# Finding the biaxial strain in the (001) plane that gives BN (zinc blende) a chosen density

The aim here is to find the biaxial strain in the (001) plane at which the density of BN (zinc blende) comes to 3.599 g/cm³, within 0.007 g/cm³. Each step is an r2SCAN calculation run in GPAW. Calculations are available only at -2.4, -1.6, -0.8 and 0 %, so the answer has to be one of these settings.

The first run, at 0 %, gives 3.507 g/cm³. At present the result is too low. We know that stretching a crystal usually lowers its density, and this points towards −0.8 %. That setting gives 3.552 g/cm³. The linear estimate from the last two runs is about −1.64 %. The nearest setting we can use is −1.6 %, giving 3.598 g/cm³. This lies within the tolerance, so 3.599 g/cm³ counts as reached after three runs in total.

The complete sequence of runs is set out in the following table.

```
strain (%)  density (g/cm³)
0                     3.507
−0.8                  3.552
−1.6                  3.598
```